Selecting from films that contain tin by surface energy

Among 16 films that contain tin, a crystal with a surface energy of 0.853 J/m², within 0.050 J/m², was sought. Candidates were calculated one after another with SevenNet-l3i5 in SevenNet 0.13.0. Earlier calculations had provided the mean nearest-neighbour distance for every candidate. These values are given in the following table.

```
candidate,crystal structure,film,mean nearest-neighbour distance (Å)
Ni3Sn4(110),C2/m,11.6 Å,2.58
AuSn4(001),Ccce,6.7 Å,2.78
AuSn(10-10),NiAs type,7.5 Å,2.83
SnSb(001),rock salt,9.1 Å,3.02
TiFe2Sn(110),Heusler,8.4 Å,2.51
GeSnTeSe(11-20),R3m,8.4 Å,2.71
ZnSnO3(001),C2/m,15.1 Å,1.99
SnPbTeS(11-20),R3m,4.3 Å,2.75
GeSn2N4(010),P2_1/m,5.0 Å,1.93
GeSnO4(001),I4_1/a,8.2 Å,1.85
CuAu3Sn4(100),C2/m,10.8 Å,2.69
Ge2SnN4(010),P2_1/m,6.4 Å,1.84
NiPtSn2(010),Pnnm,7.1 Å,2.62
Ag3Sn(100),Pmmn,4.9 Å,2.96
Ba2SnPbO6(100),I4/m,8.9 Å,2.19
MgSnN2(11-20),R3m,3.4 Å,1.97
```

Among films that contain tin, earlier results had shown that a larger mean nearest-neighbour distance was mostly accompanied by a lower surface energy. I used this to choose the next candidate. The search began with MgSnN2(11-20), which gave 1.087 J/m². To bring the value down, the search moved to a larger mean nearest-neighbour distance: Ba2SnPbO6(100), with 2.19 Å, gave 0.834 J/m². This crystal therefore matched the target of 0.853 J/m², and the search was complete after two runs.